The aim was to find the strain along [001] under uniaxial stress at which the mean nearest-neighbour distance of ZrHfSi2Ge2 (C2) reached 2.659 Å within 0.001 Å. This was determined from PET-MAD-S 1.6 calculations in UPET 0.3.1. The grid of settings comprised -2.25, -1.5, -0.75 and 0 % only.

A first calculation was made at -0.75 % and gave 2.675 Å.

The value obtained so far was too high. Since stretching a crystal usually moves its atoms apart, the next run used -2.25 %, which gave 2.659 Å.

With this result inside the tolerance, the search ended.